Finding a crystal with a set maximum zone-centre phonon frequency without LO shift among crystals of three elements

Which of these 10 crystals of three elements has a maximum zone-centre phonon frequency without LO shift of 290 cm⁻¹, to within 20 cm⁻¹? We work through them one at a time with SevenNet-0 in SevenNet 0.13.0.

The table below lists the mean atomic mass of each candidate, which is already known.

| candidate | mean atomic mass (u) |
|---|---|
| LiBiTe2 (R-3m) | 117.78 |
| BiAsO4 (I-4) | 57.98 |
| ZrMoN2 (P-3m1) | 53.80 |
| HfPtBi (I4mm) | 194.18 |
| Ta2NbSi6 (C222) | 69.26 |
| Ta2PdO6 (Cmmm) | 62.70 |
| CoNi2Sn6 (P-3m1) | 98.73 |
| NbCo10Mo (R-3) | 64.85 |
| In6PN5 (Cm) | 65.83 |
| GaIn2As3 (Imm2) | 87.35 |

For crystals of three elements, earlier results show a maximum zone-centre phonon frequency without LO shift that is mostly lower where the mean atomic mass is higher. We let this guide which candidate to try.

1. We start with In6PN5, which gives 471 cm⁻¹.
2. Above target, so we go to CoNi2Sn6, whose mean atomic mass is higher at 98.73 u. Result: 152 cm⁻¹.
3. Fitting a straight line to the last two results gives an estimated mean atomic mass of 84.50 u. GaIn2As3, at 87.35 u, is the best match left. It yields 213 cm⁻¹.
4. A straight line through the last two results puts the target at a mean atomic mass of about 72.99 u. Of the candidates left, Ta2NbSi6 comes nearest (69.26 u), and it gives 366 cm⁻¹.

This search ended without a match. Going by the results so far and the rule that guided the search, the crystal we want should have a mean atomic mass between 69.26 u and 87.35 u, but none of the candidates we have not yet tried falls in that range. The closest we came was Ta2NbSi6, at 366 cm⁻¹.